For SiGe (zinc blende), what thickness of a hydrogen-capped film with (110) faces gives an ionisation energy of 4.977 eV within 0.030 eV? Calculations with PBEsol, done in GPAW, will tell us. Runs were not possible at arbitrary settings. We could use 3.9, 7.8, 11.8 and 15.7 Å and no others.

A first run at 7.8 Å returns 4.557 eV. The value is below the target. With only one point we cannot yet say in which direction to move, so we try 3.9 Å next and get 4.974 eV. This result meets the target within the tolerance, so we stopped the search at this point.